## Matching a target band gap within crystals of space group R3m

Which of 11 crystals of space group R3m comes to a band gap of 4.395 eV, give or take 0.200 eV? To find out, PBE calculations in GPAW are run for one candidate at a time.

Values of the formation energy from earlier calculations are available for all candidates and are shown below.

| candidate | formation energy (eV/atom) |
|---|---|
| Si2Ge3Sn2C | 0.2871 |
| SiSn3 | 0.1135 |
| ScAuSeS | −0.8852 |
| CdGeN2 | 0.3528 |
| RbK3Te4Se | −0.6024 |
| ZrHfPb2O6 | −2.4968 |
| Mg2SeS | −1.3366 |
| Hf2SiGeO8 | −2.6696 |
| Zr2SiGeO8 | −2.6951 |
| CrNiTe2 | 0.0489 |
| Ru4GeC3 | 0.4684 |

The choice is guided by earlier results for crystals of space group R3m, in which the band gap mostly falls as the formation energy rises.

1. Starting with CrNiTe2, the calculation gives 0.000 eV.
2. As the result is too low, the search moves to a lower formation energy and takes Zr2SiGeO8 (−2.6951 eV/atom), which comes out at 4.588 eV.

This meets the target of 4.395 eV within the tolerance, so this crystal is the match, after two runs.